The aim was a density of 5.114 g/cm³ for MgZnSe2 (R-3m), with a tolerance of 0.005 g/cm³, reached by varying the strain along [0001] under uniaxial stress. All runs were done in VASP at the PBE level. Runs were available for -2, -1, 0, +1 and +2 %, and only for these.

The run at 0 % came first and yielded 5.100 g/cm³. The value so far was too low. Because stretching a crystal usually lowers its density, the next run used -2 %, which gave 5.154 g/cm³.

Since the results at -2 % and 0 % bracketed the target, the next run was at -1 %, which lies between them. The result was 5.127 g/cm³. Neither -1 % nor 0 % gave a result within the tolerance, although the target of 5.114 g/cm³ lay between their results and no available setting lay between them. The closest result was 5.127 g/cm³, for -1 %. A straight line between the two results reached the target at about -0.5 %.

The runs described above are listed below in the order in which they were carried out.

| strain (%) | density (g/cm³) |
|---|---|
| 0 | 5.100 |
| -2 | 5.154 |
| -1 | 5.127 |